From 14 crystals of space group R3c, find one with a Young's modulus of 193.5 GPa, to within 8.0 GPa. Candidates are calculated singly with MACE-MPA-0 in MACE 0.3.16.

Known mean nearest-neighbour distances of the candidates, from earlier calculations, are listed below.

```
candidate  mean nearest-neighbour distance (Å)
AlGaSe3                                 2.5161
LiTaO3                                  1.9531
AlInO3                                  1.9475
VGaO3                                   1.9510
AlInSe3                                 2.6004
MgSiO3                                  1.8201
CuGeSe3                                 2.5264
MgTiO3                                  1.9003
RuBiO3                                  2.1424
LuYO3                                   2.2005
MgPbO3                                  2.0909
CdSnO3                                  2.1057
Ag3PO3                                  1.9385
AlInS3                                  2.4320
```

Guide for the choice: in earlier results for crystals of space group R3c, the Young's modulus is mostly lower where the mean nearest-neighbour distance is larger.

First comes VGaO3. Its Young's modulus is 182.1 GPa. To bring the value up, MgTiO3 is taken next, since its mean nearest-neighbour distance is smaller (1.9003 Å). The result is 195.3 GPa. This is the crystal that was looked for, so the search ends here.